# Matching a wanted bulk modulus within crystals that contain tin

We search 8 crystals that contain tin for a bulk modulus of 43 GPa, within 6 GPa, running PBE in VASP 6.6.1 on a single candidate at each step. The following table lists the mean nearest-neighbour distance for each candidate, taken from earlier calculations.

```
candidate,structure,mean nearest-neighbour distance (Å)
Mg4SnN4,P-43m,2.099
Na2LiSn,P6_3/mmc,3.116
SnC7,P-43m,1.718
SiGeSn2O8,Immm,1.881
LaSn3,Cu3Au type,3.408
Ge3Sn5,P-43m,2.727
SnPb3O,Pm-3m,2.756
SnTeO4,Cmmm,2.121
```

Earlier results for crystals that contain tin show that those with a larger mean nearest-neighbour distance mostly have a lower bulk modulus. This guides the choice of the next candidate.

The first candidate is Mg4SnN4, with a bulk modulus of 109 GPa.

Too high, so we turn to Ge3Sn5, whose mean nearest-neighbour distance of 2.727 Å is larger. It gives 43 GPa.

This meets the target of 43 GPa, and the search stops after two runs.